Tuning the Fermi velocity of Li (bcc) by pressure

For Li (bcc), the aim is a Fermi velocity of 9.23 ×10⁵ m/s within 0.01 ×10⁵ m/s, reached by varying the pressure. The runs use r2SCAN in GPAW 26.7.0. Runs can be carried out at 0, 1, 2 and 3 GPa, and at no other setting.

At 0 GPa, the initial run gives 9.32 ×10⁵ m/s. The value from the first run, made at the end of the available range, is too high. The search accordingly moves to the settings that remain on one side, beginning with 1 GPa, which gives 9.28 ×10⁵ m/s.

A straight line through the last two runs reaches the target at about 2.2 GPa. The nearest available setting is 2 GPa, which gives 9.24 ×10⁵ m/s. With the result inside the tolerance, the search is complete after three runs.